The aim is the strain along [001] under uniaxial stress at which Pd2TeSeS2 (Pc) has a band gap of 0.628 eV, within 0.010 eV. Runs with r2SCAN in GPAW are used to find it. Runs are available only at 0, +1.2, +2.4 and +3.6 %.

At 0 %, the first result is 0.406 eV. Run one, at the end of the available range, fell short of the target. This left settings on a single side only. The next choice was +1.2 %, with a result of 0.485 eV. A linear estimate points to roughly +3.4 %, so the next run is at the nearest setting, +3.6 %. It gives 0.624 eV. This lies within the tolerance of the target, so the search ends.

The complete sequence of runs is given in the following table.

```
strain (%)  band gap (eV)
0                   0.406
1.2                 0.485
3.6                 0.624
```